## Which biaxial strain in the (001) plane gives the wanted minimum direct gap for GaAlN2 (Cm)

At which biaxial strain in the (001) plane does the minimum direct gap of GaAlN2 (Cm) equal 2.694 eV, within 0.020 eV? Calculations with PBE in Quantum ESPRESSO settle it. The search is limited to -2, -1, 0, +1 and +2 %. Runs cannot be made at any other setting.

The search starts at -2 %. The result is 2.896 eV. Run one sat at the edge of the available settings. It came out too high. The remaining candidates all lie on one side. Next is 0 %. Its value is 2.778 eV.

A straight line through the last two runs reaches the target at about +1.4 %. The nearest available setting is +1 %. It gives 2.685 eV. This lies within the tolerance. The search took three runs.